To find the strain along [100] under uniaxial stress that brings the minimum direct gap of Ga2AsP (Cmm2) to 1.12 eV (within 0.01 eV), I ran a series of PBE calculations with GPAW. The crystal structures were relaxed beforehand with PBEsol, not with the method used for these values. The settings available are -3, -2, -1 and 0 %. No other values can be run.

Starting at 0 %, the run gives 1.20 eV. Too high on the first try, and that try was already at one end of the range. So the remaining candidates all lie on one side, and the next run uses −2 %, giving 1.14 eV.

A linear estimate from the last two runs says about −2.7 %. So the next run is at −3 %, the nearest available, giving 1.09 eV. Between −3 % and −2 % the result passes through 1.12 eV, yet both land outside the tolerance. There is no setting in between to try. Of the two, −2 % comes closer, giving 1.14 eV. Interpolating linearly, the target would be reached at roughly −2.4 %.